Finding the strain along [010] under uniaxial stress that gives InBrO (Pmmn) a chosen band gap

At what strain along [010] under uniaxial stress does the band gap of InBrO (Pmmn) reach 2.98 eV, to within 0.01 eV? We answer this with calculations using HSE06@PBE in GPAW. The crystal structures used here had been relaxed beforehand with PBE+D3(BJ). We can carry out runs at 0, +1.5, +3 and +4.5 % and at no other settings.

Starting at 0 %, we find 3.05 eV. An extreme setting was used first, and it produced a value above what we want. The search can only go one way from there. The next run, with +3 %, gives 2.90 eV. Drawing a straight line through the last two results, we expect the target at roughly +1.4 %. We run at +1.5 %, the closest available setting, and obtain 2.98 eV. The search is finished, since this value is close enough to 2.98 eV. It took three runs.